For GaP (wurtzite), we search for the biaxial strain in the (10-10) plane that gives a density of 4.013 g/cm³, with a tolerance of 0.007 g/cm³. The calculations use PBEsol in GPAW. The settings we are able to run are -0.8, 0, +0.8 and +1.6 %, and no others.

The first setting is 0 %, which gives 4.057 g/cm³.

The result so far is too high. Since stretching a crystal usually lowers its density, the next run uses +1.6 %, which gives 3.968 g/cm³.

A straight line through the last two runs reaches the target at about +0.79 %. The nearest setting available is +0.8 %, which gives 4.012 g/cm³.

That is close enough to 4.013 g/cm³, and the search ends after three runs.

To keep track of what was done, the runs are summarised here in the order they were made.

| strain (%) | density (g/cm³) |
|---|---|
| 0 | 4.057 |
| 1.6 | 3.968 |
| 0.8 | 4.012 |